The question is at which biaxial strain in the (001) plane the strain normal to the plane of Al5Co3 (Pm) reaches 0.68 %, within 0.10 %. I answered it with PBEsol calculations in VASP. For this one, runs can be done at -2, -1, +1 and +2 % and nowhere in between.

Starting at +1 %, the run gives -0.65 %. At this point the result is too low. The physics helps here: a crystal that is stretched in a plane usually gets thinner across it. So -1 % is the sensible next step, and it returns 0.71 %. That meets the target within the tolerance, and the search ends here. Interpolated between the runs, the setting for exactly 0.68 % is about -0.96 %.